Sought is the crystal among 10 crystals of space group F-43m that contain selenium with a maximum atomic spin moment of 1.109 μB, within 0.200 μB. The maximum atomic spin moment is calculated one candidate at a time with PBEsol in VASP.

From previous calculations, the volume per atom is available for each candidate. These values are given below.

| candidate | volume per atom (Å³) |
|---|---|
| VAl4HgSe8 | 22.099 |
| GaMo4Se8 | 19.949 |
| InMo4Se8 | 20.777 |
| CaMn4ZnSe8 | 22.431 |
| AlMo4Se8 | 19.958 |
| Sc4MnZnSe8 | 23.395 |
| MgSc4MnSe8 | 24.005 |
| MgCr4CdSe8 | 21.564 |
| MnAl4HgSe8 | 22.113 |
| Al4FeHgSe8 | 21.758 |

Earlier results for crystals of space group F-43m that contain selenium show that those with a larger volume per atom mostly have a larger maximum atomic spin moment. This is used to guide the choice of candidates.

1. For GaMo4Se8, the first candidate, the maximum atomic spin moment comes out as 0.172 μB.
2. This is too low, so a crystal with a larger volume per atom is taken next: InMo4Se8, with 20.777 Å³. It gives 0.178 μB.
3. The result is too low. MgCr4CdSe8, whose volume per atom is larger at 21.564 Å³, follows and gives 2.955 μB.

For the target of 1.109 μB, the search was concluded without a result. It is inferred from the computed values and the search rule that a volume per atom between 20.777 Å³ and 21.564 Å³ would be needed. No untried candidate is found in that window. The closest computed value, 0.178 μB, belongs to InMo4Se8.